The electron affinity of SiGe3 (R3m) as a function of thickness of a hydrogen-capped film with (11-20) faces

For SiGe3 (R3m), we seek the thickness of a hydrogen-capped film with (11-20) faces giving an electron affinity of 2.7 eV, with a tolerance of 0.1 eV, from MS2 calculations carried out in GPAW. Prior to these calculations, the structures were relaxed with r2SCAN. Calculations are available only at 4, 6, 7.9 and 9.9 Å.

Starting at 6 Å, we obtain 3.1 eV. This is above the target, and a single run does not show which way to move, so a second run is made at 9.9 Å. It gives 3.3 eV. The direction of the last step was wrong. The run at 4 Å, on the opposite side, yields 2.7 eV. This value falls within the tolerance, and no further runs are needed.

The following table summarizes all runs in the order in which they were carried out.

| thickness (Å) | electron affinity (eV) |
|---|---|
| 6 | 3.1 |
| 9.9 | 3.3 |
| 4 | 2.7 |